The task is to find which of 9 crystals that contain tungsten has a density of states near the Fermi level of 0.52 states/eV per atom, within 0.03 states/eV per atom. The density of states near the Fermi level is calculated for one candidate at a time with PBE in CP2K. The geometries used here come from an earlier relaxation with PBEsol. The following table gives the known mean atomic mass of each candidate.

| candidate | structure | mean atomic mass (u) |
|---|---|---|
| TiW | Cmmm | 115.85 |
| CrW | Cmmm | 117.92 |
| TaCrWN3 | P-6 | 76.47 |
| WMoN2 | Imm2 | 76.95 |
| Ru6WMo | P-6m2 | 110.78 |
| VWC2 | Pmm2 | 64.70 |
| Co3Ru2W | P3m1 | 93.80 |
| ZrWSi2 | Pmmm | 82.81 |
| TiWSi2 | Imm2 | 71.97 |

Earlier results for crystals that contain tungsten show that those with a higher mean atomic mass mostly have a higher density of states near the Fermi level. This guides which candidate to try next.

1. The search begins with Ru6WMo, whose density of states near the Fermi level is 0.99 states/eV per atom.
2. That is too high, so the next candidate has a lower mean atomic mass: ZrWSi2, with 82.81 u. It gives 0.55 states/eV per atom.

Since this matches 0.52 states/eV per atom within the tolerance, the search ends with this crystal.